The pressure is sought at which the volume per atom of PtSn2Se6 (P-3m1) reaches 22.0 Å³, within 0.1 Å³. This is answered by calculations with PBE+D3(BJ) in GPAW 26.7.0. Calculations can be carried out at 0, 1.5, 3, 4.5 and 6 GPa, and at no other settings.

First, 4.5 GPa is tried. It gives 21.5 Å³.

The present value is too low. The side to search is set by a known relation: pressure lowers the volume per atom. Accordingly 1.5 GPa is used. It yields 22.6 Å³.

The target is placed at about 3.1 GPa by a straight line through the last two runs. The run at 3 GPa, the nearest setting, gives 22.0 Å³.

The result is close enough to 22.0 Å³, and the search is complete.